Which biaxial strain in the (0001) plane gives Mg3Sb2 (P-3m1) a strain normal to the plane of -0.91 %? The tolerance is 0.20 %. Runs with PBE in SIESTA 5.4.2 settle this. Only the settings -3, -1.5, +1.5 and +3 % are available for runs.

Run one is at -1.5 %. It gives 0.90 %. The value so far is too high. It is known that a crystal that is stretched in a plane usually gets thinner across it. The next setting is chosen on the side this points to. That setting is +1.5 %. It gives -0.82 %. This value counts as a match for the target of -0.91 %. The search ends here.